**Finding the biaxial strain in the (100) plane at which In4Se3S (Cm) has a given volume per atom**

Find the biaxial strain in the (100) plane for which the volume per atom of In4Se3S (Cm) equals 29.03 Å³, within 0.10 Å³. The calculations use PBE+D3(BJ) and run in VASP 6.6.1. Only the following settings can be computed: -3, -1.5, 0, +1.5 and +3 %.

The first run is at 0 %. It gives 28.57 Å³. The value so far is too low. We know that stretching a crystal usually gives it more volume. So the next setting is +3 %, on the side this points to. It gives 29.53 Å³.

By a linear estimate, the target is reached at about +1.4 %. We take +1.5 %, the nearest setting. The run gives 29.07 Å³. That is within the tolerance, and no further run is needed.